Which of the 16 crystals that contain cadmium has a band gap of 2.6 eV? A result within 0.1 eV is accepted, and the band gap is obtained for each candidate separately from HSE06@PBE calculations in GPAW. The crystal structures had been relaxed with PBEsol before these calculations were made. The mean atomic mass of each candidate is already known and is listed below.

```
candidate,mean atomic mass (u)
Zn2Cd2TeSeS2 (P-42_1m),78.3
ZnCdSi2O6 (R3),33.0
MgZnCd2Te2S2 (P1),79.2
Zn3CdTeSe3 (Cm),84.1
Mg3CdH8 (Cmmm),16.1
Ba2CdWO6 (Fm-3m),66.7
MgZnCd4Te6 (Cm),108.7
Cd4Te2SeS (Pmm2),102.0
Cd4Te3Se (Pm),113.9
MgCd4O5 (Cm),55.4
Mg5Cd3Se8 (P222),68.2
Zn6Cd2TeSeS6 (Pm),63.5
Zn2CdHgSe4 (Pm),95.0
Mg3CdTe4 (Amm2),87.0
Cd5PbSe4S2 (Cm),95.8
MgZnCd2S4 (I-4),55.3
```

The selection is guided by earlier results for crystals that contain cadmium, in which a higher mean atomic mass mostly accompanies a smaller band gap.

For Ba2CdWO6, taken first, the band gap comes out as 4.8 eV. As the result is too high, Cd4Te3Se is taken next, its mean atomic mass of 113.9 u being higher. The calculation gives 1.2 eV. If the last two results are joined by a straight line, the target corresponds to a mean atomic mass of roughly 95.5 u. Among those not yet calculated, Cd5PbSe4S2 (95.8 u) is nearest, and the result is 1.4 eV. A value below the target calls for a crystal with a lower mean atomic mass. The choice falls on Zn2Cd2TeSeS2 (78.3 u), which yields 1.7 eV. As the result is too low, Mg5Cd3Se8 is taken next, its mean atomic mass of 68.2 u being lower. The calculation gives 2.6 eV. Since the target of 2.6 eV is met within the tolerance, this crystal is taken as the answer.